Target: a surface energy of 0.375 J/m², within 0.020 J/m². Candidates: 10 films that contain cadmium. Method: MACE-MPA-0 in MACE, one calculation at a time.

The table lists the mean nearest-neighbour distance of each candidate. The values come from earlier calculations.

```
candidate,crystal structure,film,mean nearest-neighbour distance (Å)
AlInCdO4(11-20),R3m,6.6 Å,1.98
Zn3CdO4(010),Cm,5.0 Å,1.96
CdSnTe3(11-20),R3m,6.6 Å,2.83
MgCdSe2(110),I-42d,6.4 Å,2.56
Cd3Se2S(100),Imm2,8.6 Å,2.57
CdPbTe2(10-10),R-3m,3.9 Å,2.88
LiCd(10-10),R-3m,5.2 Å,2.90
Cd4TeS3(11-20),R-3m,9.7 Å,2.69
Zn4CdTeS4(010),R3m,6.0 Å,2.37
Ga4CdAs4Se(11-20),R3m,4.1 Å,2.46
```

Earlier data on films that contain cadmium help here. Those with a larger mean nearest-neighbour distance tend to have a lower surface energy. So the mean nearest-neighbour distance points to the next candidate. CdPbTe2(10-10) is calculated first. It gives 0.221 J/m². Too low. Next comes a crystal with a smaller mean nearest-neighbour distance, Cd4TeS3(11-20) (2.69 Å). Result: 0.378 J/m². This is the crystal that was sought.